The question was which of 14 crystals of space group I-4m2 had a density of 3.80 g/cm³, within 0.20 g/cm³. The density was calculated with PBE in VASP, one candidate at a time. Already known for all candidates was the mean atomic mass, as shown in the following table.

| candidate | mean atomic mass (u) |
|---|---|
| NbInO4 | 45.3 |
| BaAgRhAs2 | 99.6 |
| GaSb2P3 | 67.7 |
| GaIn2SbAs2 | 95.2 |
| AlGa2N3 | 34.7 |
| CsKBrNO8 | 32.8 |
| AlGa2P3 | 43.2 |
| GaGeSbS4 | 56.1 |
| Ga5As2P3 | 59.1 |
| TiWMo2Si8 | 54.0 |
| CsAlH4 | 27.3 |
| In5Sb3P2 | 100.1 |
| La3Ge2N3O4 | 55.7 |
| Mg2Zn3O5 | 32.5 |

Earlier results for crystals of space group I-4m2 had shown that those with a higher mean atomic mass mostly had a higher density, and this guided the choice.

Starting with AlGa2N3, the calculation gave 5.07 g/cm³.

As the value was above the target, CsAlH4 was calculated next, having a lower mean atomic mass, 27.3 u. It gave 2.20 g/cm³.

By a linear estimate through the last two results, the target lay at a mean atomic mass of about 31.4 u. Of those not yet calculated, Mg2Zn3O5, at 32.5 u, came closest. It gave 4.39 g/cm³.

At this stage the search was ended, having found no crystal that met the requirement. The guiding rule, applied to the results so far, called for a mean atomic mass between 27.3 u and 32.5 u. The untried candidates were examined and none lay within those bounds. Mg2Zn3O5 had given the nearest result, with 4.39 g/cm³.